# Search among crystals that contain hafnium for a given electronic permittivity

Target: an electronic permittivity of 5.47, within 0.10, among 10 crystals that contain hafnium. Each candidate is calculated separately with PBEsol in VASP. The candidates and their band gap, taken from earlier calculations:

```
candidate,structure,band gap (eV)
HfTi3O8,P-42m,2.4
Hf3TiO8,P-4m2,2.3
ScHf2TaO8,I-4,3.7
HfZnGeSnO6,R3,1.9
Hf3TiO8,P-43m,3.4
YHf2InO7,C2,3.4
ZrHfTi2O8,Imm2,2.3
HfO2,Pca2_1,4.3
HfSiO4,F-43m,4.9
HfSi2O6,C2,5.1
```

For crystals that contain hafnium, earlier results indicate that the electronic permittivity is mostly lower when the band gap is larger. This is used to select candidates.

1. ZrHfTi2O8 is taken first. Result: 6.29.
2. The result is too high. HfTi3O8, with a larger band gap of 2.4 eV, follows and gives 7.18.
3. For HfTi3O8 the value departs from the target despite its band gap. Factors other than band gap play a role, and the search goes on. Since the result exceeds the target, the search turns to Hf3TiO8 (P-43m), whose band gap is larger, at 3.4 eV. Its result is 5.54.

With a deviation from 5.47 inside the tolerance, this crystal is the one sought.